At which pressure does the volume per atom of LaZn2 (P6/mmm) reach 20.8 Å³, within 0.1 Å³? Calculations with PBEsol in the unnamed plane-wave code answer this. The available settings are 0, 1, 2, 3 and 4 GPa. No others can be used.

The first run, at 0 GPa, gives 21.5 Å³.

The current result is too high. Because pressure lowers the volume per atom, the search turned to 2 GPa, which gave 20.8 Å³. This is close enough to the target of 20.8 Å³. The search stops here.